# Crystals of space group I4_1/a: selection by mean nearest-neighbour distance

Which of 11 crystals of space group I4_1/a has a mean nearest-neighbour distance of 2.1274 Å, within 0.0100 Å? Candidates are calculated one by one with MACE-MPA-0 in MACE. The table lists the known mean atomic mass of each candidate.

| candidate | mean atomic mass (u) |
|---|---|
| LaNbO4 | 49.3 |
| KTcO4 | 33.3 |
| ScVO4 | 26.6 |
| HfTiO4 | 48.4 |
| ZrSiO4 | 30.6 |
| ZnCu2O4 | 36.6 |
| HfTaO4 | 70.6 |
| ZrV2H4 | 28.2 |
| Au2PbO4 | 95.0 |
| LuBiO4 | 74.7 |
| ZnNi2O4 | 35.3 |

Guide for the selection: in earlier results for crystals of space group I4_1/a, mean atomic masses and mean nearest-neighbour distances mostly rise together.

1. Starting with ZnNi2O4, the mean nearest-neighbour distance comes out as 1.9320 Å.
2. The result is below target, so LuBiO4, with a higher mean atomic mass of 74.7 u, is next. It gives 2.1244 Å.

The result is close enough to 2.1274 Å, so this crystal is the one. Search finished.